# Tuning the mean nearest-neighbour distance of MgGeN2 (P3m1) by changing the biaxial strain in the (0001) plane

The task was to find the biaxial strain in the (0001) plane that brought the mean nearest-neighbour distance of MgGeN2 (P3m1) to 1.903 Å, within 0.001 Å. Each run was an AM05 calculation done in SIESTA 5.4.2. We restricted ourselves to -0.75, 0, +0.75 and +1.5 %, because no calculations could be carried out at any other setting.

As a starting point we chose 0 %. The result was 1.892 Å. We were too low at this stage. Since stretching a crystal usually moves its atoms apart, we moved to +1.5 %, on the side that should correct this. That run gave 1.904 Å. That was close enough, and the search ended here.